Screening of crystals of three elements for a given formation energy

This report covers a search among 10 crystals of three elements for a formation energy of −0.480 eV/atom within 0.050 eV/atom. Each candidate is calculated separately with PBEsol in VASP. The candidates and their mean nearest-neighbour distances, as obtained in earlier calculations, are listed here.

| candidate | structure | mean nearest-neighbour distance (Å) |
|---|---|---|
| TaNb7C8 | P2/m | 2.2199 |
| InCoCu | P6_3/mmc | 2.5256 |
| Zn4Te3Se | Pmm2 | 2.5393 |
| ZnIrAs2 | R3m | 2.3721 |
| InAgSe2 | R3m | 2.5759 |
| In3Co4Au | P-6m2 | 2.5632 |
| Sc2InN3 | P-3m1 | 2.2495 |
| HfTiC2 | R-3m | 2.2113 |
| YGaN2 | I-42d | 2.0438 |
| FeSbS | P2_1/c | 2.2925 |

In earlier results for crystals of three elements, mean nearest-neighbour distances and formation energies mostly moved in the same direction: a larger mean nearest-neighbour distance, a higher formation energy. This trend guides the selection here. First candidate: Sc2InN3. Calculated formation energy: −1.317 eV/atom. Since the result is below target, InCoCu is chosen for its larger mean nearest-neighbour distance of 2.5256 Å. It gives 0.173 eV/atom. A straight line through the two latest points meets the target near a mean nearest-neighbour distance of 2.4046 Å, so ZnIrAs2 (2.3721 Å) is chosen. Result: 0.126 eV/atom. The value exceeds the target. Next is FeSbS, which has a smaller mean nearest-neighbour distance (2.2925 Å). Result: −0.506 eV/atom. This crystal meets the target, and no further candidates need to be checked.